## Selection of a crystal with a required ionisation energy from films that contain lithium

Which of 13 films that contain lithium has an ionisation energy of 5.41 eV, to within 0.10 eV? Candidates are calculated one after another with PBEsol in VASP. The table below shows the band gap of each candidate, as obtained in earlier calculations.

```
candidate	crystal structure	film	band gap (eV)
Li2Ga2Se3S(010)	Cm	9.8 Å	1.03
LiInO2(110)	I4_1/amd	6.1 Å	1.70
LiAlBr4(100)	Cmmm	16.8 Å	0.80
RbLiS(100)	P4/nmm	8.7 Å	2.20
Li2HfO3(010)	C2/c	13.4 Å	3.12
BaLiTeF(100)	P4/nmm	8.9 Å	2.03
BaLi4P2(110)	I4_1/amd	6.6 Å	1.07
LiCl(110)	rock salt	7.2 Å	5.17
Li3Al2GaO6(100)	C2/m	4.3 Å	2.30
Li4PC2N3(110)	Amm2	8.0 Å	3.03
LiAgCl2(11-20)	R3m	4.0 Å	3.36
LiNbO3(11-20)	R-3	5.2 Å	3.67
Li2ScBiS4(010)	C2/m	3.8 Å	2.78
```

For films that contain lithium, previous results show a tendency for the ionisation energy to be higher where the band gap is larger. This is used to guide the search.

The initial calculation, for LiAgCl2(11-20), returns 6.37 eV. That is too high, so the next candidate has a smaller band gap: RbLiS(100), at 2.20 eV. It gives 3.73 eV. From the last two results, a linear estimate suggests a band gap of about 2.94 eV. The nearest candidate still available is Li4PC2N3(110), with a band gap of 3.03 eV. It returns 4.92 eV. Linear estimation from the two latest results points to a band gap near 3.37 eV. The remaining candidate closest to this is Li2HfO3(010) (3.12 eV), for which the result is 5.50 eV. This crystal therefore meets the target of 5.41 eV within the tolerance and is the one sought.